**Finding the biaxial strain in the (0001) plane at which WS2 (R3m) reaches a target minimum direct gap**

The task is to bring the minimum direct gap of WS2 (R3m) to 2.811 eV, within 0.030 eV, by changing the biaxial strain in the (0001) plane. Each run is an HSE06@PBE calculation in GPAW. Before these calculations, all structures had been relaxed with PBE+D3(BJ). We can only run the calculation at -2.25, -1.5, -0.75 and 0 %. No other settings are available.

We begin with -0.75 % and obtain 2.584 eV. Too low. With only one point, the direction is unclear. A run at -1.5 % gives 2.721 eV.

The linear estimate from the last two runs is about -1.99 %. The closest setting we can use is -2.25 %. There the result is 2.864 eV. We end with the pair -2.25 % and -1.5 %. They are neighbours, and their results lie on either side of 2.811 eV. Neither is within the tolerance. The closer one is -2.25 %, at 2.864 eV. Along a straight line between the two results, the target would be reached at about -1.97 %.